Calculations with GFN1-xTB in tblite 0.8.0 are used to identify the biaxial strain in the (0001) plane that brings the strain normal to the plane of AlGa5As6 (P3m1) to 0.847 %, within 0.100 %. Results can be obtained at -2.4, -1.2, +1.2 and +2.4 %, and at no other settings.

At +2.4 %, the first run produces a value of -1.244 %. It is known that a crystal that is stretched in a plane usually gets thinner across it. As the value at this stage is too low, the search proceeds to -1.2 %, which gives 0.830 %. The value falls within the accepted tolerance, which brings the search to an end after two runs.